Using r2SCAN+rVV10 in VASP 6.6.1, we compute the band gap of 9 crystals that contain germanium one by one until a candidate reaches 2.908 eV within 0.100 eV. We relax all crystal structures with PBEsol before these calculations.

The following table gives the known mean atomic mass of each candidate.

```
candidate,mean atomic mass (u)
Sr2Ca2SiGe (Pmn2_1),59.35
NiPd2IrGe4 (Pm),94.28
Pt2SiGe (P2_1/c),122.72
HfSiGeSnO8 (Pm),43.83
TiSi2GeN4O2 (P1),26.47
LiGeBO4 (I-4),22.05
Co2Ag2Si3Ge (Pm),61.31
Si4Ge7Sn3 (R3m),69.78
Si4Ge7Sn (P3m1),61.62
```

The choice of candidates follows a trend seen in earlier results for crystals that contain germanium. In these, a higher mean atomic mass usually comes with a smaller band gap.

The search begins with Co2Ag2Si3Ge, which yields 0.000 eV. This is too low, so we turn to a crystal with a lower mean atomic mass: LiGeBO4, with a mean atomic mass of 22.05 u, gives 5.315 eV. A straight line through the last two results puts the target at a mean atomic mass of about 39.83 u. Of the remaining candidates, HfSiGeSnO8 comes closest (43.83 u) and gives 2.685 eV. A lower mean atomic mass should raise the result, so we calculate TiSi2GeN4O2, with 26.47 u, and find 3.091 eV. The results to date and the search rule narrow the mean atomic mass of the wanted crystal to the range from 26.47 u to 43.83 u. No candidate that we have not yet tried falls within it, so the search stops after four runs. The closest value comes from TiSi2GeN4O2, at 3.091 eV.